## Finding a crystal with a set surface energy among films that contain strontium

There are 11 candidates, all films that contain strontium. The goal is a surface energy of 1.20 J/m², with a tolerance of 0.04 J/m². Calculations use PET-MAD-S 1.6 in UPET, one crystal at a time. Earlier calculations supply the mean nearest-neighbour distance for each candidate. The table below gives them.

```
candidate	crystal structure	film	mean nearest-neighbour distance (Å)
SrZn2N2(11-20)	P-3m1	7.1 Å	2.124
SrHfB2C2(11-20)	P-3m1	7.4 Å	1.975
Sr2TiSnO6(100)	I4/m	8.5 Å	2.039
SrCaBr4(11-20)	R-3m	7.8 Å	3.029
SrSnSe2(11-20)	R-3m	4.4 Å	2.749
BaSrF4(100)	P4/nmm	4.2 Å	2.443
SrC2(110)	I4/mmm	8.7 Å	1.762
SrCa2F6(100)	I4/mmm	5.9 Å	2.343
SrCaTi2O6(100)	I-42m	5.4 Å	1.950
SrZrO3(100)	Pnma	8.7 Å	2.117
Sr2CuO3(001)	Immm	6.3 Å	2.138
```

For films that contain strontium, mean nearest-neighbour distance and surface energy tend to move in opposite directions. Earlier results show a larger mean nearest-neighbour distance mostly paired with a lower surface energy. This steers the choice.

1. The search starts with SrCaBr4(11-20). The result is 0.30 J/m².
2. Too low. SrZn2N2(11-20), with a smaller mean nearest-neighbour distance of 2.124 Å, comes next. It yields 1.19 J/m².

This crystal meets the target of 1.20 J/m². The search stops.